A search of crystals of space group P4/mmm for a given longitudinal speed of sound

The target is a longitudinal speed of sound of 8.21 km/s, within 0.20 km/s. The candidates are 8 crystals of space group P4/mmm. They are calculated one after the other with PBE in VASP. For each candidate, the volume per atom is known from earlier calculations. The table shows these values.

```
candidate	volume per atom (Å³)
TaMoC2	10.8
Co2RhRu	12.3
Sc3AlN4	10.9
NbVC2	10.3
ZnFeCo2	11.7
PdIr	14.8
Sc3GaN4	11.2
Ni2HgSi	13.6
```

Earlier results for crystals of space group P4/mmm show that a larger volume per atom mostly goes with a lower longitudinal speed of sound. This guides the choice among these candidates.

We start with ZnFeCo2, which gives 5.51 km/s. The value falls short. A smaller volume per atom should help, so NbVC2 (10.3 Å³) is next. It gives 9.15 km/s. A straight line through the two latest results hits the target at a volume per atom of roughly 10.7 Å³. The best match left is TaMoC2 with 10.8 Å³. Its value is 7.08 km/s. The search ends without a match. The results so far and the search rule place the wanted volume per atom between 10.3 Å³ and 10.8 Å³. None of the untried candidates falls in that range. The closest result was 9.15 km/s, for NbVC2.